To see at which biaxial strain in the (001) plane SnSiO4 (Cmmm) attains a mean nearest-neighbour distance of 1.8514 Å, within 0.0020 Å, we run a sequence of calculations with rigid-ion Morse in LAMMPS. It is worth stating the constraint explicitly: the only settings available for runs are -2, -1, 0, +1 and +2 %.

Starting at 0 %, we find 1.8423 Å. The value so far is too low. Since stretching a crystal usually moves its atoms apart, the next setting should lie on the side this indicates, and so we take +1 %, which gives 1.8509 Å. That lies within the tolerance of the target, so the search ends here.